A computational search of crystals of the WC type for a specified net spin moment per atom

Among 8 crystals of the WC type, the aim is a net spin moment per atom of 1.2 μB (tolerance 0.1 μB). Candidates are calculated one by one using PBE in GPAW. All structures had been relaxed with PBEsol prior to these calculations. Previous calculations provide the following values of density of states near the Fermi level for the candidates:

```
candidate  DOS within 0.2 eV of the Fermi level (states/eV per atom)
FePd                                                            0.88
VC                                                              0.91
HfV                                                             1.38
CoAg                                                            1.03
FeNi                                                            0.91
CoRh                                                            1.20
FeCu                                                            0.78
FePt                                                            0.76
```

For crystals of the WC type, a smaller net spin moment per atom has mostly been found together with a higher density of states near the Fermi level, and the selection relies on this. Starting with CoAg, we obtain a net spin moment per atom of 0.9 μB. This is too low, so a crystal with a lower density of states near the Fermi level follows: VC, with 0.91 states/eV per atom. It gives 0.2 μB. The result for VC moved away from the target, against the rule of thumb, so density of states near the Fermi level does not account for everything. To raise the result, the search moves to a lower density of states near the Fermi level with FePt (0.76 states/eV per atom), which gives 1.6 μB. The last two results, joined by a straight line, point to a density of states near the Fermi level of roughly 0.80 states/eV per atom. FeCu, with 0.78 states/eV per atom, is nearest among those left and returns 1.2 μB. With the target of 1.2 μB met, this crystal is the one sought, found after four runs.